In this example, the pressure is sought at which the Fermi velocity of CdCuS2 (P-4m2) reaches 3.05 ×10⁵ m/s, within 0.02 ×10⁵ m/s. The question is answered by calculations with PBE in PySCF. Runs are restricted to a fixed set of settings, namely 0, 2, 4 and 6 GPa.

The first run is made at 0 GPa, and a value of 2.92 ×10⁵ m/s is obtained.

The first run was made at an end of the range, and the value obtained was too low. Only the settings on one side therefore remain, so 4 GPa is tried next. It gives 3.16 ×10⁵ m/s.

From the last two runs, a straight line gives about 2.2 GPa for the target. The closest available setting, 2 GPa, is chosen, and 3.04 ×10⁵ m/s is found.

The required accuracy has been reached, and the search is finished with three runs.